## Search for the biaxial strain in the (010) plane that gives W2TeS3 (Imm2) a target mean nearest-neighbour distance

At which biaxial strain in the (010) plane does W2TeS3 (Imm2) have a mean nearest-neighbour distance of 2.466 Å? A deviation of up to 0.001 Å is accepted. The search uses PBE+D3(BJ) calculations run in VASP. Calculations can be performed at -1.2, 0, +1.2 and +2.4 % and at no other setting.

The first run is made at 0 %. It gives 2.458 Å. The current value is too low. It is known that stretching a crystal usually moves its atoms apart. The next setting is chosen on that basis. The run uses +2.4 %. It gives 2.474 Å. A linear estimate from the last two runs gives about +1.2 %. The closest setting available is +1.2 %. The run there gives 2.465 Å. The condition is fulfilled. No further runs are needed.

The table that follows records each run of the procedure above in its order of execution.

```
strain (%)  mean nearest-neighbour distance (Å)
0                                         2.458
2.4                                       2.474
1.2                                       2.465
```